### Picking one of the films that contain silicon by its work function

The target was a work function of 4.78 eV, within 0.03 eV, and the candidates were 9 films that contain silicon. I calculated them one at a time with PBE in VASP.

Earlier calculations had given the mean nearest-neighbour distance for every candidate, listed below.

| candidate | crystal structure | film | mean nearest-neighbour distance (Å) |
|---|---|---|---|
| CaYSi4(11-20) | – | 8 Å, Y at the surface | 2.6077 |
| Ni3Pd2PtSi3(010) | Amm2 | 5.3 Å | 2.3389 |
| MnNi2Si(110) | – | 8 Å, Mn at the surface | 2.4175 |
| Ta2WSi6(001) | C222 | 19.7 Å | 2.5551 |
| PdPtSi2(100) | Pmn2_1 | 7.1 Å | 2.3938 |
| Ti2PdPtSi4(010) | – | 13 Å, Pd at the surface | 2.5004 |
| NiPtSi(110) | I-4m2 | 5.9 Å | 2.3607 |
| RuSi(110) | CsCl type | 10.4 Å | 2.4937 |
| HfPtSi2(010) | Pmn2_1 | 11.5 Å | 2.5409 |

In earlier results for films that contain silicon, the work function was mostly smaller when the mean nearest-neighbour distance was larger, which I used to pick the next candidate. I started with NiPtSi(110), which gave 4.85 eV. The result was above the target, so the next candidate needed a larger mean nearest-neighbour distance. I chose MnNi2Si(110) (2.4175 Å), which gave 4.59 eV. A straight line through the last two results put the target at a mean nearest-neighbour distance of about 2.3760 Å. Of the crystals left, PdPtSi2(100) came nearest (2.3938 Å), and it gave 4.73 eV. No untried candidate had a mean nearest-neighbour distance between 2.3607 Å and 2.3938 Å, which is where the results and the search rule placed the crystal we were after. I closed the search at that point. The closest value came from PdPtSi2(100), at 4.73 eV.